For CuI (zinc blende), the pressure is sought at which the minimum direct gap equals 1.871 eV to within 0.010 eV. The runs are done with PBEsol+U in Quantum ESPRESSO. The available settings are limited to 0, 2, 4 and 8 GPa.

The run at 2 GPa comes first and gives 1.802 eV. The value is below the target. To find the direction, a second run is made at 0 GPa, giving 1.720 eV.

By a straight line through the two latest values, the target lies at about 3.7 GPa. At 4 GPa, the nearest setting, the result is 1.876 eV. The value is close enough to the target, so no further run is needed. The search took three runs.